## Biaxial strain in the (0001) plane as a control on the band gap of AlGa2N3 (P3m1)

We ask at which biaxial strain in the (0001) plane the band gap of AlGa2N3 (P3m1) reaches 2.14 eV, within 0.01 eV, and answer with PBE+D3(BJ) calculations in CP2K. A relaxation with PBE precedes these calculations and fixes the structures. Runs are available at 0, +0.5, +1 and +1.5 % and at no other setting.

At +1.5 %, the first calculation yields 2.11 eV. With the first run at an end setting already too low, the search continues in the one direction left open. It tries +1 % and obtains 2.14 eV. That meets the target of 2.14 eV within the tolerance, and the search stops after two runs.